Tuning the density of AlPt3 (Cu3Au type) through the strain along [110] under uniaxial stress

The aim is to find the strain along [110] under uniaxial stress at which the density of AlPt3 (Cu3Au type) reaches 16.999 g/cm³, within 0.010 g/cm³. Calculations with PET-OMat-S in UPET 0.3.1 are used to answer this. At settings other than -1.5, 0, +1.5 and +3 %, no runs could be done.

We start at +3 %, which gives 16.749 g/cm³. Up to this point the value was too low. It is known that stretching a crystal usually lowers its density, so the search moved to +1.5 % and obtained 16.824 g/cm³.

A straight line through the last two runs reaches the target at about -2.0 %. The nearest available setting is -1.5 %, which gives 16.995 g/cm³. The result lies close enough to 16.999 g/cm³ to count as a match, and the search stopped here.